# A worked example: biaxial strain in the (0001) plane and the density of Hf5C2N3 (R-3m)

Our question: at what biaxial strain in the (0001) plane does the density of Hf5C2N3 (R-3m) reach 13.65 g/cm³, within 0.04 g/cm³? We answer it with PBE calculations in VASP 6.6.1. Runs are possible at -2.4, -1.2, 0, +1.2 and +2.4 %, and at no other setting.

The first run is at 0 %. It gives 13.22 g/cm³. We are too low at the moment. Recall that stretching a crystal usually lowers its density. This points us to -1.2 %, which gives 13.45 g/cm³. A linear estimate from the last two runs puts the target near -2.2 %. We take the closest setting we have, -2.4 %. The result is 13.67 g/cm³. This is close enough to the target of 13.65 g/cm³. We stop here.

All runs are collected in the following table. They appear in the order in which they were done.

| strain (%) | density (g/cm³) |
|---|---|
| 0 | 13.22 |
| -1.2 | 13.45 |
| -2.4 | 13.67 |